Among 14 crystals that contain germanium, the aim was an effective hole mass of 2.31 mₑ to within 0.07 mₑ. Each candidate was calculated in turn with GLLB-SC in GPAW. All structures had first been relaxed with r2SCAN.

Earlier calculations had given the band gap for every candidate, as listed below.

<table>
<tr><th>candidate</th><th>structure</th><th>band gap (eV)</th></tr>
<tr><td>Si3GeO8</td><td>C2/m</td><td>6.553</td></tr>
<tr><td>SrGe6N8</td><td>Imm2</td><td>4.851</td></tr>
<tr><td>Mg2TiGeO6</td><td>R3</td><td>5.664</td></tr>
<tr><td>Ge2TeS</td><td>Cm</td><td>0.671</td></tr>
<tr><td>TaAlSiGeO8</td><td>I-4m2</td><td>6.431</td></tr>
<tr><td>GeC3O8</td><td>C2</td><td>7.104</td></tr>
<tr><td>Mg2SiGeP4</td><td>I-4</td><td>2.476</td></tr>
<tr><td>Si5Ge</td><td>P-3m1</td><td>0.691</td></tr>
<tr><td>Si13Ge</td><td>Cm</td><td>1.019</td></tr>
<tr><td>Ge3SnO8</td><td>C2/m</td><td>3.219</td></tr>
<tr><td>Si4GeSn</td><td>Imm2</td><td>0.465</td></tr>
<tr><td>SiGe2</td><td>I-4m2</td><td>0.858</td></tr>
<tr><td>Si10GeSn</td><td>Cm</td><td>0.846</td></tr>
<tr><td>Ge2Sn6Te2Se5S</td><td>Pm</td><td>1.252</td></tr>
</table>

For crystals that contain germanium, a larger band gap had mostly come with a larger effective hole mass in earlier results, so the search followed that trend. The effective hole mass of Mg2SiGeP4, the first candidate, was 0.40 mₑ. Too low: the next choice was GeC3O8, whose band gap was larger at 7.104 eV. The result was 2.30 mₑ. With this result the crystal was identified, and the search was complete.